Which of these 9 crystals of four elements has a maximum zone-centre phonon frequency without LO shift of 523.8 cm⁻¹, within 10.0 cm⁻¹? I calculate the maximum zone-centre phonon frequency without LO shift one candidate at a time, with LDA in the unnamed plane-wave code. I start from the volumes per atom calculated earlier for each candidate.

```
candidate,structure,volume per atom (Å³)
ZrWSiN,R3m,13.7
SrBiClO2,Cmcm,18.6
La2RuSbO6,Fm-3m,12.8
La2AlRuO6,Fm-3m,11.1
BaBiClO2,Cmcm,20.4
ScAl2BiO6,P4/mmm,9.7
HfSiGe2O8,C2/m,9.5
AlGa3SbP3,Pmm2,21.6
YSc2Ga2N5,Imm2,11.0
```

Earlier results for crystals of four elements show that those with a larger volume per atom mostly have a lower maximum zone-centre phonon frequency without LO shift. I use this to choose candidates. I start with SrBiClO2. Its maximum zone-centre phonon frequency without LO shift comes out at 572.8 cm⁻¹. That is above the target. Next is BaBiClO2, with a larger volume per atom of 20.4 Å³. Result: 560.5 cm⁻¹. Too high. Moving to a larger volume per atom, the next choice is AlGa3SbP3 (21.6 Å³), which yields 419.6 cm⁻¹. The search did not find the crystal. I expect its volume per atom to be between 20.4 Å³ and 21.6 Å³, given the results so far and the rule that guided the search. No untried candidate lies in that window. The nearest was BaBiClO2, at 560.5 cm⁻¹.